Which strain along [0001] under uniaxial stress puts the uniaxial stress of NiSb (NiAs type) at −2.97 GPa, within 0.30 GPa? Calculations with LDA in CP2K 2026.2 settle it. Runs are only available at -2, -1, +1 and +2 %.

I started at −1 % and got −1.41 GPa. The value is too high, and since more stretching needs more tensile stress, the next run uses −2 %. It gives −3.02 GPa.

That meets the target of −2.97 GPa within the tolerance, so no further runs are needed. Between the runs, exactly −2.97 GPa corresponds to about −1.97 % by interpolation.